# Selecting from crystals of space group R3m by elastic constant C33

Among 10 crystals of space group R3m, we look for an elastic constant C33 of 236.08 GPa, give or take 7.00 GPa. The candidates are calculated one after another using PET-MAD-S 1.6+D3(BJ) in UPET 0.3.1.

From earlier calculations we already know the volume per atom of each candidate:

```
candidate   volume per atom (Å³)
BaCaNCl                   22.636
Cd2TeSe                   31.431
Zn2PI                     25.040
Y2ScInN4                  13.143
ScInN2                    14.931
Al5AsP4                   20.688
Bi3SbS6                   25.444
Zn2TeSe                   25.116
Zn3Be2SeS4                17.805
Hg2TeSe                   32.046
```

We let earlier results for crystals of space group R3m guide the choice. In those, the ones with a larger volume per atom mostly have a lower elastic constant C33.

1. First up is Bi3SbS6. Its elastic constant C33 is 44.66 GPa.
2. That is too low, so the next candidate should have a smaller volume per atom: Y2ScInN4, with 13.143 Å³. It gives 341.99 GPa.
3. A straight line through the last two results puts the target at a volume per atom of about 17.525 Å³. Of the crystals left, Zn3Be2SeS4 comes nearest, at 17.805 Å³, and gives 171.71 GPa.
4. From a straight line through the last two points, the target should sit at a volume per atom of about 16.043 Å³. ScInN2, at 14.931 Å³, is the closest one left and gives 237.54 GPa.

That matches the target of 236.08 GPa, so this is the crystal we were looking for, found after four runs.